For BeCu2GeTe4 (I-4), the share of Te replaced by Se is sought at which the bulk modulus equals 63.3 GPa, with a tolerance of 0.6 GPa. The values are obtained from calculations with PBEsol in the unnamed code. Only the settings 0, 25, 50 and 75 % are accessible to calculation.

The starting point is 0 %, which gives 58.9 GPa. At the limit of the range the value obtained was lower than required. The search therefore moves inward to 25 %, for which the calculation gives 62.0 GPa. The direction of the last step was correct, but its size was insufficient, so a run at 50 %, beyond the previous setting, follows. It gives 65.0 GPa. The settings 25 % and 50 % are adjacent among those available, and the target of 63.3 GPa lies between their results, yet neither result falls within the tolerance. The closer of the two is 25 %, with 62.0 GPa. Linear interpolation between the two results places the target at about 36 %.